Here the task is to pick, out of 14 crystals that contain manganese, one whose formation energy is -1.32 eV/atom, within 0.09 eV/atom. Each candidate is run separately with PBEsol in Quantum ESPRESSO 7.5.

The table lists the known mean atomic mass for each candidate.

| candidate | mean atomic mass (u) |
|---|---|
| MnCrO4 (Cmmm) | 28.5 |
| Mg4MnO5 (I4/mmm) | 23.2 |
| La2MnAlSe6 (P4/mmm) | 83.4 |
| Mn3ZnN (Pm-3m) | 48.8 |
| Mn2Fe3Ni4Pt3 (Pm) | 91.5 |
| BaMn2Sb2 (I4/mmm) | 98.1 |
| MnAgGe (I4/mmm) | 78.5 |
| Sr3VMnO8 (R3m) | 38.2 |
| MnCr2O4 (spinel) | 31.8 |
| Na2MnCoO4 (I-4m2) | 28.0 |
| Mn3In2Co3N2 (Pmmm) | 59.9 |
| BaMn2Sn2 (I4/mmm) | 96.9 |
| VMnPb3O8 (R3m) | 65.8 |
| MnNiF4 (P4/nbm) | 31.6 |

To pick the next candidate, it helps that earlier results for crystals that contain manganese show the formation energy mostly rising with the mean atomic mass: a higher mean atomic mass tends to mean a higher formation energy.

For Mn2Fe3Ni4Pt3, the first candidate, the calculation gives -0.11 eV/atom. Since the result is above the target, I picked Mn3In2Co3N2, with a lower mean atomic mass of 59.9 u, and got -0.18 eV/atom. That is too high, so a crystal with a lower mean atomic mass comes next: Na2MnCoO4, whose mean atomic mass is 28.0 u. It gives -1.34 eV/atom. With that, the search is over, since this crystal meets the target within tolerance.